Crystals that contain gallium: finding a crystal by its effective electron mass

Task: pick out, from 9 crystals that contain gallium, one with an effective electron mass of 0.54 mₑ (within 0.01 mₑ). The effective electron mass comes from SCAN runs in VASP, one crystal per run.

Each candidate's band gap is already known from earlier work. Here they are.

```json
[
  {"candidate": "GaAgHg2S4 (Pmn2_1)", "band gap (eV)": 0.51},
  {"candidate": "AlGaInP3 (P3m1)", "band gap (eV)": 1.45},
  {"candidate": "Ga2BP3 (P3m1)", "band gap (eV)": 1.12},
  {"candidate": "Ga2CdS4 (I-4)", "band gap (eV)": 2.68},
  {"candidate": "YScGa2N4 (I-4)", "band gap (eV)": 2.87},
  {"candidate": "AlGa2As2P (P3m1)", "band gap (eV)": 1.34},
  {"candidate": "GaIn4AsP4 (Imm2)", "band gap (eV)": 0.80},
  {"candidate": "AlGaIn2N4 (I-4)", "band gap (eV)": 1.33},
  {"candidate": "YGa2InN4 (I-4)", "band gap (eV)": 1.64}
]
```

We use a rule from earlier results for crystals that contain gallium. A larger band gap usually comes with a larger effective electron mass. This guides the choice.

AlGa2As2P comes first. Its effective electron mass is 0.08 mₑ. Too low. The next candidate should have a larger band gap. We take YScGa2N4 (2.87 eV), which gives 0.54 mₑ. That is the crystal we wanted. It took two runs.